## Searching among crystals that contain oxygen for a target density

Calculations with r2SCAN in the unnamed code are used, one candidate at a time, to find which of 10 crystals that contain oxygen has a density of 2.820 g/cm³ to within 0.100 g/cm³. For all candidates, the known mean atomic mass is given in the following table.

```
candidate,mean atomic mass (u)
SrTi2SnO6 (Amm2),39.81
AlGaP2O8 (C2),23.89
GaI3O9 (P6_3),45.72
VCrO3 (R3c),30.19
Hf3TiO8 (I-42m),59.28
Ca3V2O8 (C2/m),26.93
KLuTi2O6 (Amm2),40.58
InAg3O2 (Cmme),78.40
BaZrAl2O6 (P4/mmm),37.85
Zr2Ge2SO (P4mm),62.63
```

Among crystals that contain oxygen, a higher mean atomic mass has mostly gone with a higher density in earlier results, and the choice of candidates follows this.

The first candidate is Ca3V2O8, with a density of 3.456 g/cm³. Next comes AlGaP2O8, chosen for its lower mean atomic mass of 23.89 u because the last result was too high, and it yields 2.781 g/cm³. Here the tolerance is met, and this crystal is the one that was looked for.